Matching a required minimum direct gap among crystals of three elements

A minimum direct gap of 1.0 eV, within 0.1 eV, is the target for a search among 11 crystals of three elements. The calculations use AM05+U in VASP 6.6.1, one candidate after another.

Each candidate's volume per atom, as found in earlier calculations, appears in the table below.

| candidate | structure | volume per atom (Å³) |
|---|---|---|
| SrTiO3 | I4/mcm | 12.0 |
| Zn2CdTe3 | P3m1 | 29.9 |
| ZnSnO3 | Amm2 | 16.4 |
| NbAg3S4 | P-43m | 26.5 |
| Hf3TiO8 | Cmmm | 10.3 |
| BaSr3O4 | Pm-3m | 18.1 |
| Sr3CaO4 | Pm-3m | 16.3 |
| Cd5Te3Se2 | I-4m2 | 32.1 |
| Zn2CdSe3 | P3m1 | 23.9 |
| Ni2AsBr | P-4m2 | 17.6 |
| NaCoO2 | R-3m | 9.3 |

For crystals of three elements, earlier results link a larger volume per atom to a smaller minimum direct gap in most cases. The choice of the next candidate follows this trend.

The first candidate is NbAg3S4, with a minimum direct gap of 2.0 eV.

Since the value lies above the target, Cd5Te3Se2 is chosen next for its larger volume per atom of 32.1 Å³. It yields 0.5 eV.

Drawing a straight line through the last two results gives a volume per atom of about 30.2 Å³. Zn2CdTe3, with 29.9 Å³, lies nearest and yields 1.1 eV.

At 1.1 eV, Zn2CdTe3 reaches the target of 1.0 eV, after three runs.